## Li2S (antifluorite): finding the biaxial strain in the (110) plane for a given maximum zone-centre phonon frequency without LO shift

Problem: at which biaxial strain in the (110) plane does the maximum zone-centre phonon frequency without LO shift of Li2S (antifluorite) reach 403.37 cm⁻¹, to within 1.00 cm⁻¹? This is answered by calculations with PBEsol in SIESTA. The runs are restricted to -1.5, 0, +1.5 and +3 %, and no other settings are available.

We start at 0 % and obtain 407.21 cm⁻¹. The result is too high. To find the direction a second run is needed: at +3 % it gives 393.91 cm⁻¹. A straight line through the last two runs reaches the target at about +0.9 %. The nearest available setting is +1.5 %, which gives 404.02 cm⁻¹. The result agrees with the target of 403.37 cm⁻¹ within the tolerance, so no further runs are needed.